**The lattice parameter a of Ti3Nb2N5 (R-3m) as a function of pressure**

We search for the pressure that brings the lattice parameter a of Ti3Nb2N5 (R-3m) to 3.0293 Å, with a tolerance of 0.0020 Å. Each run uses PET-OMat-S in UPET 0.3.1. The calculations can be set up for the following settings and no others: 0, 3, 6 and 12 GPa.

We start at 0 GPa and obtain 3.0398 Å.

It is known that pressure usually shortens the lattice parameters. The value so far is too high, so the next run uses 3 GPa, with a result of 3.0293 Å. The result lies within the tolerance, and the target of 3.0293 Å is met after two runs.